The task is to pick out, from 14 crystals that contain aluminium, one with a band gap of 1.59 eV within 0.10 eV. The candidates are calculated singly with PBEsol+D3(BJ) in GPAW. For the geometry, we relied on structures relaxed earlier with PBE. Here is the mean atomic mass of each candidate, which we already know:

| candidate | mean atomic mass (u) |
|---|---|
| AlIn3Sb2As2 (Pmm2) | 95.60 |
| Al2CO (Ima2) | 20.49 |
| AlGaBiAs (Pmm2) | 95.15 |
| AlGa5P6 (Cm) | 46.79 |
| AlGa3As2P2 (Amm2) | 55.99 |
| AlN (rock salt) | 20.49 |
| AlGaIn2O6 (P-6m2) | 42.23 |
| AlGa3In4Sb4As4 (R3m) | 92.63 |
| Al2Ga4As3P2N (C2) | 52.80 |
| Al2Ga2InAs4P (Cm) | 63.89 |
| Al3Sb2N (P3m1) | 56.41 |
| Al3GaB2P6 (Cm) | 29.84 |
| GaAl3N4 (P-43m) | 25.84 |
| AlGa2In2Sb5 (Cm) | 100.49 |

For crystals that contain aluminium, past results suggest that a smaller band gap usually comes with a higher mean atomic mass. We pick candidates with that in mind.

1. The search opens with AlIn3Sb2As2. Its band gap is 0.00 eV.
2. Since we fell short, the next candidate is Al3Sb2N, whose mean atomic mass is lower at 56.41 u. It comes out at 0.00 eV.
3. Too low. Going to a lower mean atomic mass, we tried AlN (20.49 u) and got 4.36 eV.
4. Drawing a straight line through the two latest results, the target should sit at a mean atomic mass of roughly 43.31 u. Among those left, AlGaIn2O6 is nearest at 42.23 u. Its result is 1.53 eV.

That matches the target of 1.59 eV, so this crystal is our answer and the search is done.